This page follows a search among 13 crystals that contain caesium for a formation energy of -0.51 eV/atom, within 0.08 eV/atom. Each candidate gets its own PBE+U calculation in VASP 6.6.1.

The following table gives the mean atomic mass, known in advance, for each candidate.

```
candidate              mean atomic mass (u)
Cs2MgCoF6 (P4/mmm)                       46
Cs3FeCo2F9 (P6_3/mmc)                    50
CsCr4O8 (I4/m)                           36
CsCoCuF6 (Imma)                          41
Cs2EuAs5 (Cmc2_1)                        99
CsFeBO3 (P2_12_12_1)                     41
Cs3Fe2CoF9 (P6_3/mmc)                    49
CsNa2Mn2F7 (I4/mmm)                      35
CsCoSiO4 (Pna2_1)                        41
Cs4K2Ni2O5 (C2/m)                        62
Cs2CrAg3O4 (Ibam)                        71
CsFeTe2O6 (P6_3mc)                       54
CsLi3Fe4F12 (Pm)                         30
```

For crystals that contain caesium, earlier results link a higher mean atomic mass to a higher formation energy in most cases, and we pick candidates accordingly.

1. The first candidate is Cs2CrAg3O4, and its formation energy comes out as -1.02 eV/atom.
2. We need a higher result, so we take Cs2EuAs5, with a higher mean atomic mass of 99 u. The calculation gives -0.48 eV/atom.

So this crystal is the one we look for, found after two runs.